At which biaxial strain in the (11-20) plane does the volume per atom of BaO (NiAs type) come to 20.523 Å³, to within 0.030 Å³? Calculations with r2SCAN in VASP are used to answer this. Calculations are available only at the following settings: -2.4, -1.6, -0.8 and 0 %.

A first calculation at -0.8 % returns 20.343 Å³.

So far the result is too low. It is known that stretching a crystal usually gives it more volume. The search therefore moves to 0 %, which yields 20.521 Å³. This lies within the tolerance around the target of 20.523 Å³, and the search ends after two runs.